## Al2O3 (R-3c): adjusting the share of Al replaced by Ga to obtain a set band gap

The question was at which share of Al replaced by Ga Al2O3 (R-3c) would have a band gap of 5.2 eV, to within 0.2 eV. Calculations with evGW0@r2SCAN in VASP 6.6.1 were used to answer it. The crystal structures used here had been relaxed beforehand with r2SCAN. Calculations could be done only for the settings 0, 25, 50, 75 and 100 %, and no values between or beyond these were available.

I started at 0 %, which gave 9.6 eV.

Since the first run had been at the end of the available settings and its value was too high, the remaining candidates all lay on one side. Running 25 % next gave 8.1 eV.

From a straight line through the two most recent runs, the target lay at about 73 %. The next run was made at 75 %, the nearest available setting, and gave 6.0 eV.

A straight line through the last two runs reached the target at about 94 %. The nearest available setting was 100 %, which gave 5.2 eV.

Since this lay within the tolerance, no further runs were needed, and four runs had been made in total.